Among 11 crystals that contain thorium, we seek one with a maximum zone-centre phonon frequency without LO shift of 370 cm⁻¹ within 9 cm⁻¹. The calculations use PBEsol as implemented in the unnamed code, one candidate at a time. The table gives the volume per atom of the candidates, taken from earlier calculations.

```
candidate  structure  volume per atom (Å³)
Th2Ge         I4/mcm                26.726
ThO2        fluorite                14.303
ThRu2Sn2      I4/mmm                21.100
ThSbSe        P4/nmm                25.800
ThRu2Si2      I4/mmm                16.907
ThAl8Fe4      I4/mmm                14.558
ThCu2Ge2      I4/mmm                17.126
ThRu2Pb2      I4/mmm                22.367
ThGa2         P6/mmm                21.550
ThRu2Ge2      I4/mmm                17.846
Th2Zn         I4/mcm                25.677
```

Previous results on crystals that contain thorium indicate that the maximum zone-centre phonon frequency without LO shift is mostly lower where the volume per atom is larger. The search relies on this trend. Our first candidate, ThCu2Ge2, yields 252 cm⁻¹. This falls short of the target. The next candidate has a smaller volume per atom. We choose ThO2, with 14.303 Å³, which yields 451 cm⁻¹. The last two results define a straight line. It meets the target at a volume per atom of roughly 15.452 Å³. We take ThAl8Fe4 (14.558 Å³), the nearest candidate left, and obtain 365 cm⁻¹. With this result inside the tolerance, the search identifies this crystal and stops.